# Which of the crystals that contain boron has the wanted minimum direct gap?

Which of 8 crystals that contain boron has a minimum direct gap of 2.772 eV, within 0.080 eV? We calculate the minimum direct gap with PBEsol in Quantum ESPRESSO, one candidate at a time. Before these calculations, all structures were relaxed with a different method, PBE+D3(BJ).

The following table lists the candidates together with their known mean atomic mass.

```
candidate,mean atomic mass (u)
AlBN2 (P3m1),16.5
AlB7As8 (Imm2),43.9
AlB7P8 (Imm2),21.9
AlB3N4 (Pmm2),14.4
AlB5N6 (R32),13.8
Al3B5N8 (Imm2),15.4
AlB2PN2 (Cm),17.9
AlB7N8 (Imm2),13.4
```

Earlier results for crystals that contain boron show that those with a higher mean atomic mass mostly have a smaller minimum direct gap, and we use this to guide the choice.

The search begins with AlB7P8, for which the minimum direct gap is 0.727 eV.

Since the result is below the target, the next candidate should have a lower mean atomic mass. We choose AlB7N8 (13.4 u), which gives 2.767 eV.

That is within the tolerance, so the search ends with this crystal.